Calculations with HSE06@PBE in GPAW 26.7.0 were run on 13 crystals that contain selenium, one at a time, to find one whose minimum direct gap reached 3.02 eV within 0.10 eV. Geometry: relaxed with PBE prior to the calculations recorded here.

Known beforehand, the mean atomic mass of each candidate is listed below.

```
candidate    structure  mean atomic mass (u)
Hg4GeSnSe8          C2                116.10
ZrHfSe4           Pmmn                 97.60
Pb2SeS          P4/mmm                131.36
Cs2Se           P2_1/c                114.93
GaInTl2Se4       I-42m                113.65
SrSnSe2           R-3m                 91.07
SrAgHSe         P4/nmm                 68.87
BeSe          P4_2/mnm                 43.99
Li3PSe2S2      P-42_1m                 34.23
Bi2Sb2Te5Se         Pm                137.85
KAuSeO6           P312                 45.67
Zn2SeS          P6_3mc                 60.45
SnPb2SeS2         P3m1                112.70
```

Guide for the choice: in earlier results for crystals that contain selenium, those with a higher mean atomic mass mostly had a smaller minimum direct gap.

1. First candidate: Zn2SeS. Its minimum direct gap came out as 2.38 eV.
2. Below target, so the search went to BeSe, whose mean atomic mass of 43.99 u is lower. Result: 4.31 eV.
3. Linear estimate from the last two results: target at a mean atomic mass of about 54.99 u. Closest remaining candidate was KAuSeO6 (45.67 u). Result: 2.95 eV.

The value fell within the tolerance, so the search ended with this crystal.